**Crystals that contain titanium: finding a match for a target formation energy**

Goal: find, among 11 crystals that contain titanium, a crystal with a formation energy of -0.73 eV/atom, within 0.07 eV/atom. We run PBE in GPAW 26.7.0 on one candidate at a time.

We already have the mean atomic mass for every candidate, listed below.

```
candidate,mean atomic mass (u)
TiWO5 (I4mm),44.53
Ti3Pt3SiGe2 (C222_1),100.24
TiSiSnC (Pmm2),51.67
TiTa5C6 (P-3m1),85.39
Ti3Ta2NbC6 (C2/m),55.87
Ti4P2C (P-62m),37.92
Ti5C2N3 (C2/m),30.54
TiSnS4 (Imma),49.14
TiGe3O8 (Pmmm),32.81
SrTiO3 (P4mm),36.70
ZrTiSi2N4O2 (P1),28.33
```

Looking at earlier results for crystals that contain titanium, we see that a higher mean atomic mass usually comes with a higher formation energy. That tells us where to look. Our first calculation is for TiGe3O8, and it gives -1.94 eV/atom. Since the result is below the target, we pick TiSiSnC with its higher mean atomic mass of 51.67 u. That gives 0.42 eV/atom. Fitting a straight line through the last two results, we'd want a mean atomic mass of roughly 42.48 u. TiWO5 comes closest among the rest at 44.53 u. It gives -2.39 eV/atom. From a straight line through the last two results, the target sits at about 48.75 u in mean atomic mass. Nearest of the remaining candidates is TiSnS4 (49.14 u), which gives -0.78 eV/atom. This one meets the target of -0.73 eV/atom within the tolerance, which makes it the crystal we were after.